## A step-by-step search among crystals of space group Pmmm for a target density of states near the Fermi level

Here is our question. Which of 8 crystals of space group Pmmm has a density of states near the Fermi level of 0.58 states/eV per atom, within 0.01 states/eV per atom? We calculate the density of states near the Fermi level for one candidate at a time, using LDA (VWN) in FLEUR MaX-R8.1. Before these calculations, the structures were relaxed. The method used for that step was PBEsol.

Each candidate has a known mean atomic mass. The following table lists them.

```json
[
  {"candidate": "ZrTi2TaSi4", "mean atomic mass (u)": 60.03},
  {"candidate": "ZrTi2NbSi4", "mean atomic mass (u)": 49.03},
  {"candidate": "TaCoAgRu", "mean atomic mass (u)": 112.21},
  {"candidate": "Al4NiCu2Ag", "mean atomic mass (u)": 50.20},
  {"candidate": "TiTaGe2", "mean atomic mass (u)": 93.52},
  {"candidate": "ZrTi2VSi4", "mean atomic mass (u)": 43.78},
  {"candidate": "CoNiPt2", "mean atomic mass (u)": 126.95},
  {"candidate": "FeCoNiPt", "mean atomic mass (u)": 92.14}
]
```

We can use earlier results for crystals of space group Pmmm. In these, a higher mean atomic mass usually comes with a higher density of states near the Fermi level. So the mean atomic mass helps us choose.

First we calculate FeCoNiPt. The result is 0.79 states/eV per atom. The result is above what we want. We turn to ZrTi2TaSi4, which has a lower mean atomic mass of 60.03 u. Its calculation gives 0.58 states/eV per atom. This crystal is the one we wanted. The search ends after two runs.